Tuning the density of SrCu5 (P6/mmm) by share of Cu replaced by Zn

For SrCu5 (P6/mmm), the question was at which share of Cu replaced by Zn its density would equal 7.295 g/cm³, to within 0.040 g/cm³. Runs with PBEsol in VASP 6.6.1 were made to answer it. The calculations were restricted to the settings 0, 40, 60, 80 and 100 %, and no other values were accessible.

At 60 %, the first run gave 6.732 g/cm³. The value was too low. Since one run alone did not show which way to go, a second run followed at 100 %, giving 6.432 g/cm³. The change had been in the wrong direction, so 40 %, on the opposite side, was tried next and gave 6.922 g/cm³. The result had moved towards the target but fell short, and the next run, at 0 %, gave 7.283 g/cm³. That value was close enough to 7.295 g/cm³, and no further runs were made. In total the search took four runs.